Aim: a crystal among 9 crystals that contain iron with a net spin moment per atom of 0.51 μB, within 0.05 μB. Method: PW91 in GPAW, one candidate at a time. All structures used here had first been relaxed with PBEsol. Known values of the density of states near the Fermi level, from earlier calculations, for each candidate:

| candidate | structure | DOS within 0.2 eV of the Fermi level (states/eV per atom) |
|---|---|---|
| Fe2Co2Ni3Pd | Pmm2 | 0.73 |
| ScFeGe | P-62m | 1.05 |
| SrCaTaFeO6 | F-43m | 0.23 |
| Fe2Co5Pt3 | P3m1 | 1.13 |
| Ba2FeWO6 | Fm-3m | 0.22 |
| Fe3Co | P4/mmm | 0.67 |
| Fe3Ni2 | C2/m | 1.12 |
| FeSn | P6/mmm | 0.89 |
| NbMn2FeO6 | R3 | 0.41 |

I guide the choice by a trend seen in earlier results for crystals that contain iron: those with a higher density of states near the Fermi level mostly have a larger net spin moment per atom. The first candidate is NbMn2FeO6, which gives 1.10 μB. The last value is too high. I continue with Ba2FeWO6, whose density of states near the Fermi level of 0.22 states/eV per atom is lower, and get 0.40 μB. I estimate with a straight line through the last two results that the target lies at a density of states near the Fermi level of about 0.25 states/eV per atom. The nearest remaining candidate, SrCaTaFeO6 (0.23 states/eV per atom), gives 0.47 μB. This is the crystal sought. The search is complete.